This section asks which pressure gives Si2GeC (Cm) a lattice parameter b of 3.36 Å, within 0.01 Å, and answers it with PET-OMat-S calculations in UPET 0.3.1. Calculations can be done at 0, 4, 8 and 16 GPa and at no other setting.

Starting at 0 GPa, the result is 3.46 Å. It is known that pressure usually shortens the lattice parameters. With the current value too high, the search continues at 4 GPa, which yields 3.41 Å. By a linear estimate from the last two runs, the target lies at about 8.0 GPa. The next run is at 8 GPa, the nearest available setting, and gives 3.36 Å. This is within the tolerance, and the search ends.